Among 13 crystals that contain aluminium, the one with a maximum zone-centre phonon frequency without LO shift of 320.5 cm⁻¹, within 20.0 cm⁻¹, was sought by calculating one candidate after another with PET-MAD-S 1.6+D3(BJ) in UPET.

The table below lists the mean nearest-neighbour distance of each candidate, as known from earlier calculations.

| candidate | mean nearest-neighbour distance (Å) |
|---|---|
| Al4GaAs5 (Imm2) | 2.45 |
| Ga3AlN4 (P-43m) | 1.91 |
| Sc4AlN5 (C2/m) | 2.15 |
| Al2SeS (P6_3mc) | 2.38 |
| Sc4AlN5 (I4/mmm) | 2.12 |
| Al5SbAs3P (R3m) | 2.44 |
| CaAlSbO (P6_3mc) | 2.14 |
| Al2PN (P-6m2) | 2.09 |
| YAl2GaN4 (Pmm2) | 2.03 |
| Al2Ga3SbAs3N3 (P31m) | 2.09 |
| AlB5Sb6 (Amm2) | 2.18 |
| AlGa3TlSb5 (R3m) | 2.67 |
| AlIn2As3 (P3m1) | 2.53 |

Since earlier results for crystals that contain aluminium mostly pair a larger mean nearest-neighbour distance with a lower maximum zone-centre phonon frequency without LO shift, candidates were chosen with this in mind. The first candidate is Al2PN, whose maximum zone-centre phonon frequency without LO shift comes out as 755.3 cm⁻¹. The value is too high, which points to a crystal with a larger mean nearest-neighbour distance, and AlGa3TlSb5, whose mean nearest-neighbour distance is 2.67 Å, yields 320.3 cm⁻¹. AlGa3TlSb5 meets the target with 320.3 cm⁻¹, close to 320.5 cm⁻¹, after two runs in all.